Search for a target Debye temperature among crystals of space group Cmmm

We search 9 crystals of space group Cmmm for a Debye temperature of 475.0 K, within 6.0 K, calculating one candidate at a time with SevenNet-0+D3(BJ) in SevenNet 0.13.0.

Values of the volume per atom for all candidates were available from earlier calculations and are collected below.

| candidate | volume per atom (Å³) |
|---|---|
| ZrGeO4 | 11.321 |
| BaSrHf2O6 | 14.237 |
| La2YTaO7 | 14.720 |
| Sr2I2O | 30.059 |
| YScInN3 | 12.942 |
| SrCaZr2O6 | 13.779 |
| KTaO3 | 13.552 |
| HfGeO4 | 11.040 |
| SrZr2PbO6 | 14.274 |

Among crystals of space group Cmmm, a larger volume per atom has mostly gone with a lower Debye temperature in earlier results, and the search uses this as a guide. The first candidate is BaSrHf2O6, with a Debye temperature of 482.8 K. The result exceeds the target. The next candidate therefore has a larger volume per atom: La2YTaO7 (14.720 Å³), which gives 426.5 K. The result falls short of the target. The next candidate therefore has a smaller volume per atom: SrZr2PbO6 (14.274 Å³), which gives 473.7 K. This crystal satisfies the tolerance and is the one looked for, and the search concludes after three runs.